The aim of this part of the work was to locate the biaxial strain in the (001) plane for which the volume per atom of Si3Ge4Sn (P-43m) equals 24.266 Å³ within a tolerance of 0.040 Å³. The calculations were carried out with GFN1-xTB in tblite. Since runs are possible only at -2, -1, 0, +1 and +2 %, the answer is restricted to these values.

The search started from 0 %, which gives a value of 24.065 Å³. It is known that stretching a crystal usually gives it more volume. As the current result was too low, this pointed to +1 % as the next setting, and the run there gave 24.280 Å³. This is close enough to the target of 24.266 Å³ to fall within the tolerance, which ended the search. An interpolation between the calculated points places the exact value of 24.266 Å³ at approximately +0.93 %.